**Search over biaxial strain in the (0001) plane for a given minimum direct gap of CsMgCl3 (P6_3/mmc)**

For CsMgCl3 (P6_3/mmc), we look for the biaxial strain in the (0001) plane at which the minimum direct gap equals 7.15 eV within a tolerance of 0.01 eV. The answer is found by running PBE0@PBE calculations in GPAW 26.7.0 at several settings. The geometries come from an earlier relaxation with PBE and were kept as they were for the present calculations. Calculations in this data set can be run only at -0.5, 0, +0.5 and +1 %, and no intermediate settings are available.

The first run, at 0 %, gives 7.21 eV. Being too high, this first value calls for a second run to find the direction. At −0.5 % the result is 7.24 eV.

A straight line through the last two runs reaches the target at about +1.00 %. The nearest available setting is +1 %, and the run there gives 7.15 eV. As this lies within the tolerance of the target, the search ended at this point.